We determine the biaxial strain in the (0001) plane at which the mean nearest-neighbour distance of Sn3SeS5 (P3m1) reaches 2.580 Å within 0.001 Å, using PET-OMat-S+D3(BJ) calculations in UPET. Runs are available at -2.25, -1.5, -0.75 and 0 % and at no intermediate values.

Initially, at -0.75 %, the value is 2.595 Å.

Physical reasoning sets the next step: stretching a crystal usually moves its atoms apart. As the value is too high, the search continues at -2.25 % and obtains 2.580 Å.

This value is within the tolerance, and the search stops here after two runs.